Screening crystals of three elements for a chosen value of volume per atom

The question is which of 12 crystals of three elements has a volume per atom of 17.0 Å³ to within 0.2 Å³. The volume per atom is obtained candidate by candidate from PBEsol calculations in the unnamed code. For each candidate, the mean atomic mass is known in advance, as the following table shows.

| candidate | mean atomic mass (u) |
|---|---|
| ZnCr2O4 (spinel) | 33.34 |
| Ta4Al3Ru (Im-3m) | 113.23 |
| Al6Cu5Ir (Pmmm) | 55.99 |
| MnRh2Sn (Heusler) | 94.87 |
| Hf2CO (R-3m) | 96.25 |
| Cu2AgRh (P3m1) | 84.47 |
| Fe12PdPt3 (I4/mmm) | 85.11 |
| Zn3Te2Se (P3m1) | 88.39 |
| Zr3TiO8 (I-42m) | 37.46 |
| TaAg2W (Imm2) | 145.13 |
| CoRuSi4 (C2/m) | 45.39 |
| Li5In3O4 (Cm) | 36.93 |

Earlier results for crystals of three elements show that those with a higher mean atomic mass mostly have a larger volume per atom, and we use this to guide the choice of the next candidate.

The search starts with Fe12PdPt3, for which the result is 12.4 Å³. As this falls short, the next choice is Ta4Al3Ru, whose mean atomic mass of 113.23 u is higher, and its result is 16.0 Å³. Since the result is below the target, we turn to a crystal with a higher mean atomic mass, namely TaAg2W (145.13 u). It gives 17.0 Å³. This is the crystal we were looking for, so the search ends here after three runs.